# Selecting among point defects in crystals that contain oxygen by gap between filled and empty levels

One candidate at a time, r2SCAN calculations in the unnamed plane-wave code give the gap between filled and empty levels of 15 point defects in crystals that contain oxygen, until one reaches 2.177 eV within 0.090 eV.

The following table lists the change in volume per atom for each candidate, taken from earlier calculations.

```
candidate    crystal structure                      defect  change in volume (%)
Ba3Nb2O8                  R-3m  Sn-doped, cell of 26 atoms                 0.208
NbInO4                    P2/c  Ge-doped, cell of 24 atoms                -2.745
Ca3SnO                   Pm-3m  Bi-doped, cell of 40 atoms                 0.032
TaGaO4                    P2/c                     12.5% S                10.838
Sr3Ti2O7                I4/mmm   S-doped, cell of 48 atoms                 2.696
Hf3Ti3N4O6                Amm2                    8.33% Cl                 3.335
TiAl2O5                   Cmcm  Se-doped, cell of 48 atoms                 5.449
Bi2SeO2                 I4/mmm  Ga-doped, cell of 25 atoms                -0.651
LaVO4                 I4_1/amd   W-doped, cell of 36 atoms                 1.371
MgO2                      Pa-3   B-doped, cell of 48 atoms                 1.907
Ba3SrMo4O16                 P1   N-doped, cell of 48 atoms                 0.353
MgZn7O8                     Pm   F-doped, cell of 32 atoms                 1.876
CaGe2O5                   Pbam  Ga-doped, cell of 32 atoms                 0.973
GeBi2O5                 Cmc2_1  Sb-doped, cell of 32 atoms                 3.252
ZnAg2SiO4                   Pc  Hg-doped, cell of 32 atoms                 2.100
```

Earlier results for point defects in crystals that contain oxygen show that those with a larger change in volume per atom mostly have a larger gap between filled and empty levels. The search uses this to choose the next candidate.

The first candidate is Hf3Ti3N4O6 with 8.33% Cl, with a gap between filled and empty levels of 0.329 eV. Too low. The next candidate, TaGaO4 with 12.5% S, has a larger change in volume per atom of 10.838 % and gives 2.219 eV. The result is close enough to the target, and the search stops at this crystal.